The target is a volume per atom of 20.641 Å³ for Si (diamond), with a tolerance of 0.100 Å³. The setting varied is the share of Si replaced by Ge. Each run uses WC in SIESTA. Only the settings 0, 12.5, 50, 75 and 100 % were available for the runs.

A first calculation at 75 % returns 22.571 Å³. The value is too high. A single run cannot show the trend, so we also run at 100 %. That gives 23.504 Å³.

A straight line through the last two runs reaches the target at about 23 %. The nearest available setting is 12.5 %. It gives 20.707 Å³. The tolerance is met, and the search stops after three runs.